Searching crystals that contain arsenic for a target effective electron mass

Using r2SCAN in GPAW 26.7.0, we go through 9 crystals that contain arsenic one by one, looking for an effective electron mass of 0.4 mₑ within 0.1 mₑ.

For each candidate, the minimum direct gap from earlier calculations is as follows.

| candidate | structure | minimum direct gap (eV) |
|---|---|---|
| AlGa2SbAs2 | Cm | 1.1 |
| BAs | wurtzite | 2.5 |
| AlGaIn2Sb2As2 | Cm | 0.4 |
| Al2In4Sb3As3 | C2 | 0.6 |
| Sc2AsPO8 | I-4m2 | 5.0 |
| ZnGeAs2 | I-42d | 0.6 |
| KAs4BrO6 | P6/mmm | 3.8 |
| B3AsO6 | C2 | 5.5 |
| Sc3AgAs2Te2 | P-4m2 | 1.3 |

For crystals that contain arsenic, earlier calculations suggest that the minimum direct gap and the effective electron mass tend to rise together: a larger minimum direct gap mostly means a larger effective electron mass. That guides which candidate to try. The first candidate is AlGa2SbAs2, and its effective electron mass comes out as 0.1 mₑ. Too low a value calls for a larger minimum direct gap. The candidate BAs, with 2.5 eV, is calculated next and gives 0.3 mₑ. So this is the one, and no further candidates need checking.